Setting the strain along [010] under uniaxial stress to match a wanted band gap for TiS3 (P2_1/m)

At what strain along [010] under uniaxial stress does TiS3 (P2_1/m) reach a band gap of 1.17 eV, to within 0.02 eV? To find out, we run HSEsol calculations in VASP 6.6.1 at several settings. The geometries going into these calculations come from a prior relaxation with PBE+D3(BJ). Only the following settings are available for runs: 0, +1.5, +3 and +4.5 %.

Running at 0 % first, we obtain 1.03 eV.

With the first run at the end of the range already too low, every remaining candidate lies on one side. The workflow picks +1.5 % and obtains 1.16 eV. This is within the tolerance of the target, so the search stops here.